Among 8 point defects in crystals that contain scandium, we search for one with a defect formation energy of -4.6 eV, within 0.5 eV. Candidates are calculated one at a time with r2SCAN in the unnamed plane-wave code.

From earlier calculations, the candidates have the following outward shifts of the neighbours.

```
candidate   crystal structure                                                                                defect  mean outward shift of neighbours (Å)
Sc2AsPO8                I-4m2                                                    P-on-As antisite, cell of 48 atoms                                  -0.1
YSc2InN4                I-4m2  Sc vacancy (site 1 of 2), −0.75% biaxial strain in the (001) plane, cell of 39 atoms                                   0.2
Sc3Al2InN6               P3m1                                            Al vacancy (site 2 of 2), cell of 47 atoms                                   0.1
Sc3Ga2InN6               P3m1                                                   Sc-on-In antisite, cell of 48 atoms                                   0.0
BaSc4Si3               P4/mmm                                            Si vacancy (5-fold site), cell of 31 atoms                                   0.1
ScZrAgSe4                Imma                                                          Sc vacancy, cell of 27 atoms                                   0.0
ScGa3C3              P6_3/mmc                                                   Ga-on-Sc antisite, cell of 56 atoms                                   0.0
Sc3Al2GaN6                 R3                                             N vacancy (site 2 of 4), cell of 23 atoms                                  -0.1
```

Among point defects in crystals that contain scandium, a larger outward shift of the neighbours has mostly gone with a higher defect formation energy in earlier results. The search uses this as a guide.

First, the Si vacancy in BaSc4Si3 is calculated: 2.7 eV.

To lower the result, the Sc-on-In antisite in Sc3Ga2InN6 is chosen for its smaller outward shift of the neighbours of 0.0 Å. It gives -4.6 eV.

With the target of -4.6 eV met within tolerance, this crystal ends the search. In total, two runs were made.